## The mean nearest-neighbour distance of crystals of three elements and the search for a match

We look among 9 crystals of three elements for a mean nearest-neighbour distance of 2.1317 Å, within 0.0300 Å. The mean nearest-neighbour distance is computed for a single candidate at a time, using HSE06 in the unnamed plane-wave code. We already know the mean atomic mass of all candidates. Here it is.

\begin{tabular}{lr}
\hline
candidate & mean atomic mass (u) \\
\hline
Y3ScO (Pm-3m) & 65.53 \\
BeCu3O4 (P-43m) & 32.96 \\
Zr3MoSi2 (Fmm2) & 70.97 \\
SnPb3S4 (C2/m) & 108.57 \\
Cd6SeS5 (P-62m) & 76.14 \\
NbW4Mo (C2/m) & 154.04 \\
CoAuSn4 (P4/mmm) & 121.79 \\
Sr2LiPt (R3m) & 94.32 \\
CaReF6 (R-3m) & 42.53 \\
\hline
\end{tabular}

Earlier results give a useful hint, at least for crystals of three elements. The mean atomic masses and mean nearest-neighbour distances mostly move together. So a candidate with a higher mean atomic mass likely has a larger mean nearest-neighbour distance. BeCu3O4 comes first. It gives 1.7428 Å. The result is below the target. We turn to a crystal with a higher mean atomic mass: Y3ScO, at 65.53 u. Its result is 2.6443 Å. A linear estimate points to a mean atomic mass near 47.01 u. The nearest remaining candidate is CaReF6, with 42.53 u. Its result is 2.0274 Å. The search ends here without a match. Going by the results so far and the rule behind the search, the wanted crystal should have a mean atomic mass between 42.53 u and 65.53 u. None of the untried candidates falls in that range. The closest result came from CaReF6, at 2.0274 Å.